# Tuning the lattice parameter a of PtTeS (P3m1) by pressure

The task is to find the pressure at which the lattice parameter a of PtTeS (P3m1) reaches 3.8441 Å, within 0.0005 Å. This is determined by calculations with vdW-DF-cx in SIESTA 5.4.2. Only the settings 0, 0.5, 1 and 1.5 GPa can be run.

The search starts at 1 GPa, with a result of 3.8382 Å. The current result is too low. Since pressure usually shortens the lattice parameters, the next run uses 0.5 GPa, on the side this indicates. It gives 3.8426 Å.

Continuing in the same direction, a run at 0 GPa gives 3.8444 Å. This is within the tolerance, and the search ends. For exactly 3.8441 Å, interpolation between the runs gives a setting of about 0.083 GPa.